Finding the biaxial strain in the (100) plane at which Ni3Pt5 (Cmm2) reaches a target mean nearest-neighbour distance

Calculations with MACE-MPA-0 in MACE are used to find the biaxial strain in the (100) plane at which the mean nearest-neighbour distance of Ni3Pt5 (Cmm2) equals 2.6636 Å to within 0.0030 Å. Within this work, runs are possible at -1, 0, +1 and +2 % and at no other settings.

Starting at 0 %, the calculation gives 2.6299 Å. It is known that stretching a crystal usually moves its atoms apart. With the present value too low, the next run therefore uses +1 %, which yields 2.6504 Å.

Linear estimation from the last two runs gives about +1.6 %. Of the available settings, +2 % lies nearest, and it yields 2.6629 Å. With this value inside the tolerance, the search is complete after three runs.

For reference, every run discussed in this section is collected in the following table in chronological order.

```
strain (%)  mean nearest-neighbour distance (Å)
0                                        2.6299
1                                        2.6504
2                                        2.6629
```